## Determination of the biaxial strain in the (010) plane that sets the maximum zone-centre phonon frequency without LO shift of TaNbP2 (Imm2)

Target: a maximum zone-centre phonon frequency without LO shift of 400.04 cm⁻¹ for TaNbP2 (Imm2), within 0.60 cm⁻¹. Parameter: biaxial strain in the (010) plane. Method: LDA in GPAW. Runs are limited to -1, -0.5, 0, +0.5 and +1 %.

Run 1 at -1 % gives 411.97 cm⁻¹. The first run used a setting at one end of the range, and its result was too high. Only settings on one side of it remain, so 0 % is run next. It gives 405.71 cm⁻¹.

A straight line through the last two runs reaches the target at about +0.91 %. The nearest available setting is +1 %, which gives 399.94 cm⁻¹. This meets the target of 400.04 cm⁻¹ within the tolerance, and the search stops here.